The pressure at which the lattice parameter a of H5C9SClO (P-1) reaches 3.639 Å, within 0.020 Å, is determined from r2SCAN+D4 calculations performed with the unnamed plane-wave code. Calculations were restricted to 0, 2, 4 and 8 GPa.

The search is started at 0 GPa, where 3.845 Å is obtained.
Because pressure usually shortens the lattice parameters and the current value was too high, 2 GPa was chosen for the next run, giving 3.638 Å.
This result is within the tolerance, so the search was concluded.
If the runs are interpolated, exactly 3.639 Å is reached at about 1.99 GPa.